### Crystals that contain phosphorus: search by minimum optical phonon frequency

Among 9 crystals that contain phosphorus, one with a minimum optical phonon frequency of 457 cm⁻¹ (tolerance 3 cm⁻¹) is wanted. Candidates are calculated singly with GFN1-xTB in tblite 0.8.0. Earlier calculations give the following values of volume per atom for the candidates.

| candidate | structure | volume per atom (Å³) |
|---|---|---|
| AlGa2In3P6 | P31m | 23.947 |
| InB3P4 | I-42m | 15.180 |
| Al4SbP3 | Amm2 | 22.073 |
| Al2GaInP4 | R3m | 22.735 |
| B4PN3 | P-43m | 7.383 |
| Al4SbP3 | P-43m | 22.099 |
| AlGa2As2P | I-4m2 | 22.674 |
| In3As2P | Cmc2_1 | 27.519 |
| Ga3AsP2 | P3m1 | 22.964 |

Earlier results for crystals that contain phosphorus show that those with a larger volume per atom mostly have a lower minimum optical phonon frequency. This guides the choice of the next candidate.

First, InB3P4 is calculated, giving a minimum optical phonon frequency of 108 cm⁻¹.

The value falls short. B4PN3, with a smaller volume per atom of 7.383 Å³, is tried next and gives 457 cm⁻¹.

The search therefore ends here, with this crystal as the one sought.